Which of the crystals of three elements reaches a given Debye temperature

Which of 10 crystals of three elements has a Debye temperature of 216 K, within 6 K? This is answered by calculating the Debye temperature of one candidate at a time, with SevenNet-l3i5 in SevenNet.

The following table shows the mean atomic mass of all candidates, known in advance.

```
candidate     structure  mean atomic mass (u)
Cd2SeS             P3m1                 83.96
BaPd4O8            R-3m                 53.15
GaBiO3             C2/m                 65.34
Pt4Si5Ge3         P-43m                 94.89
HfRuSi     half-Heusler                102.55
Co4SiGe3             R3                 60.21
Ni3AuSn2         P6/mmm                101.74
CoIrSi         P6_3/mmc                 93.08
Hf3NbO8            Amm2                 63.03
Al4CuRh            I422                 45.73
```

Within crystals of three elements, previous results show an opposite trend between the two properties: as the mean atomic mass increases, the Debye temperature mostly decreases. The next candidate is chosen with this in mind.

The first candidate is HfRuSi, and its Debye temperature comes out as 190 K.

The last result is too low, so a crystal with a lower mean atomic mass is next: Pt4Si5Ge3, whose mean atomic mass is 94.89 u. It gives 159 K.

With Pt4Si5Ge3, the result went the wrong way. This shows that the mean atomic mass is not the only factor, and the search continues from here. To bring the result up, the search picks a crystal with a lower mean atomic mass: Cd2SeS (83.96 u). It gives 191 K.

To bring the result up, the search picks a crystal with a lower mean atomic mass: GaBiO3 (65.34 u). It gives 217 K.

With this result the search is complete. It took four runs in total.